Which of 12 crystals of four elements has an effective electron mass of 0.09 mₑ, within 0.02 mₑ? To find out, I calculated the effective electron mass with PBE in SIESTA 5.4.2 for one candidate after another.

The table below lists the band gap of each candidate, taken from earlier calculations.

```
candidate	band gap (eV)
AlGa2TlP4 (Pm)	0.682
YScIn2N4 (C2/m)	1.667
Na2TaNbO6 (P4/m)	1.816
NaLi3H8N4 (C2)	2.544
CaLa4HgSe8 (I-4)	0.714
SiGe2SnO8 (Pmmm)	0.945
KAlAgF5 (Pmmm)	3.228
NbSi2BiO8 (I-4m2)	1.130
HfZn2PbO6 (R3)	1.473
Zn2Al3InO8 (R-3m)	2.654
Li2CdSnS4 (Pmn2_1)	1.889
Cs3Na3Br2O2 (Fmmm)	0.959
```

In my earlier results for crystals of four elements, those with a larger band gap mostly also have a larger effective electron mass. I used this to guide the choice, but only within crystals of four elements.

The search began with YScIn2N4, which gave an effective electron mass of 0.19 mₑ. That is too high, so I moved to a crystal with a smaller band gap: HfZn2PbO6, at 1.473 eV. It gave 0.26 mₑ. HfZn2PbO6 did not follow the rule of thumb: its result moved away from the target. So the band gap is only part of the picture, and the search continued. Since the result was too high, the next candidate needed a smaller band gap. I chose NbSi2BiO8, with 1.130 eV, and got 1.33 mₑ. Here NbSi2BiO8 went the wrong way, contrary to the rule of thumb. Clearly more than the band gap matters, and I went on from there. To bring the value down, I turned to a crystal with a smaller band gap. That was CaLa4HgSe8, at 0.714 eV, which gave 0.19 mₑ. The result was above the target, so the next run was AlGa2TlP4, with its smaller band gap of 0.682 eV. It gave 0.09 mₑ. The value is close enough to 0.09 mₑ, so this crystal is the one I wanted, found after five runs.